The question considered here is which isotropic strain brings the band gap of KZnF3 (cubic perovskite) to 3.75 eV, to within 0.01 eV. It is answered by calculations in the unnamed plane-wave code with PBE. Runs were possible at -3, -2.4, -1.8, -1.2, -0.6 and 0 % only, and the discussion below is confined to these settings.

A first run is made at 0 %, yielding 3.71 eV. With the initial run placed at the end of the range and its result lying below the target, every remaining candidate setting lies on a single side. Of these, -1.8 % is taken next, and it gives 3.86 eV. From the last two runs, a linear estimate gives about -0.48 %. Of the available settings, -0.6 % lies closest, and it yields 3.76 eV. The deviation from the target is within the tolerance. The search is accordingly complete after three runs.